This record asks which of 13 crystals of three elements has a mean nearest-neighbour distance of 1.67 Å, to within 0.04 Å. The mean nearest-neighbour distance is calculated for one candidate at a time with SevenNet-0+D3(BJ) in SevenNet. The mean atomic mass of each candidate is already known and is listed below.

| candidate | structure | mean atomic mass (u) |
|---|---|---|
| GePbO4 | Cmmm | 57.30 |
| GeSnO4 | I4_1/a | 42.56 |
| Al2AsP | P3m1 | 39.96 |
| GaIn3Se4 | Cm | 91.26 |
| MgGeBr6 | R3 | 72.04 |
| ZnCd2O3 | Cmc2_1 | 56.37 |
| Si2GeO6 | C2 | 24.98 |
| GaH2N | P3m1 | 21.44 |
| BiSbTe3 | P2/m | 142.71 |
| GaAlSb2 | P3m1 | 85.06 |
| GaInP2 | P3m1 | 61.62 |
| InCuO2 | P6_3/mmc | 52.59 |
| W4TeSe7 | P3m1 | 117.98 |

Among crystals of three elements, a higher mean atomic mass has mostly gone with a larger mean nearest-neighbour distance in earlier results. The search used this as a guide.

The first candidate is Al2AsP, with a mean nearest-neighbour distance of 2.38 Å.

The value is above the target, so GaH2N is chosen for its lower mean atomic mass of 21.44 u. Its result is 1.30 Å.

Draw a straight line through the last two results. It reaches the target near a mean atomic mass of 27.78 u. The closest remaining candidate is Si2GeO6 (24.98 u), and it gives 1.64 Å.

As this is close enough to the target of 1.67 Å, no further crystals were examined.